The task is to find a crystal with a band gap of 0.9 eV among 10 crystals of space group I-4m2. A result within 0.2 eV counts. We run HSEsol in VASP, one candidate at a time. Keep in mind where the structures come from. They were relaxed earlier with PBEsol.

Below is the known mean atomic mass of each candidate.

```
candidate	mean atomic mass (u)
LaNbSi2O8	34.66
Mg3SeS2	36.00
ScSnSe2I	89.70
ScGeSbS4	52.51
HfBN2Cl	50.55
Al5SbAs4	55.64
Hf2SiPbO8	60.02
YV2BiO8	43.98
Hf2TiSiO8	46.74
GeSb2Se4	90.29
```

Here a rule from crystals of space group I-4m2 helps. As the mean atomic mass goes up, the band gap mostly goes down in these crystals. We choose accordingly. The first candidate is YV2BiO8. Its band gap comes out at 3.9 eV. Since the value exceeds the target, the next candidate should have a higher mean atomic mass. This is ScSnSe2I, at 89.70 u, which yields 0.9 eV. That does it. ScSnSe2I gives 0.9 eV and meets the target of 0.9 eV, after two runs.